Screening films that contain germanium for a target ionisation energy

Which of 10 films that contain germanium has an ionisation energy of 8.3 eV, within 0.1 eV? We calculated the ionisation energy with PBE0@PBE in GPAW, one candidate at a time. The structures entering these calculations had been optimized with PBEsol.

The band gap of each candidate, known from earlier calculations, is listed in the following table.

```
candidate       crystal structure                    film  band gap (eV)
Si3GeSn2(100)               I-4m2         4.1 Å, H-capped            2.8
GeTe(11-20)                   R3m                   8.3 Å            1.5
SiGeN2O(100)                 P2_1                   9.6 Å            5.1
Si3Ge(001)                   P2/m        13.4 Å, H-capped            2.0
ZrGeO4(001)                     –  10 Å, O at the surface            6.6
Si2Ge(010)                   C2/m         7.8 Å, H-capped            2.5
Al4GeO8(001)                 C2/m                   7.6 Å            4.4
ZnGeP2(110)                 I-42d                   3.8 Å            2.7
MgGeSe3(11-20)                R3c                   9.9 Å            2.2
Ge2TeS(010)                    Cm                   4.0 Å            2.1
```

For films that contain germanium, earlier results indicate that the ionisation energy is mostly higher where the band gap is larger. The search made use of this relation.

1. We began with ZnGeP2(110), for which the ionisation energy is 6.5 eV.
2. The value lies below the target. The next candidate, Al4GeO8(001), has a larger band gap of 4.4 eV and gives 8.3 eV.

This crystal thus satisfies the target of 8.3 eV within the tolerance and is the one sought.